Finding the share of S replaced by O that gives ZnS (zinc blende) a chosen density

At what share of S replaced by O does the density of ZnS (zinc blende) come to 5.08 g/cm³, within 0.07 g/cm³? I answered this with PBE calculations in Quantum ESPRESSO. The calculations were limited to the settings 0, 25, 50, 75 and 100 %. Any answer therefore refers to one of these values rather than to a point in between.

Starting at 100 % gives a value of 5.49 g/cm³. The first run used the setting at one end of the available range, and the value it gave was too high. This meant that only the settings on one side of it were left to try, so the next run used 75 %, which gave 5.07 g/cm³.

This is within the tolerance, so the search ended here. If the runs are interpolated, a value of exactly 5.08 g/cm³ would occur at roughly 75.6 %.